Using SIESTA 5.4.2 with PBEsol, several runs were made to find the biaxial strain in the (110) plane at which WO3 (ReO3 type) has a density of 7.226 g/cm³, allowing a difference of 0.010 g/cm³. Only a fixed set of settings is available for the runs, namely -3, -2, -1 and 0 %.

At 0 %, the first calculation gives 6.954 g/cm³. The current result is too low. From physics it is known that stretching a crystal usually lowers its density. Following this, the next run used -1 % and gave 7.040 g/cm³.

A straight line through the last two runs reaches the target at about -3.2 %. The nearest setting available is -3 %, which gives 7.221 g/cm³. This result is close enough to the target of 7.226 g/cm³, and the search stops after three runs.

For reference, the runs described so far are summarised below in the order in which they were done.

```json
[
  {"strain (%)": 0, "density (g/cm³)": 6.954},
  {"strain (%)": -1, "density (g/cm³)": 7.040},
  {"strain (%)": -3, "density (g/cm³)": 7.221}
]
```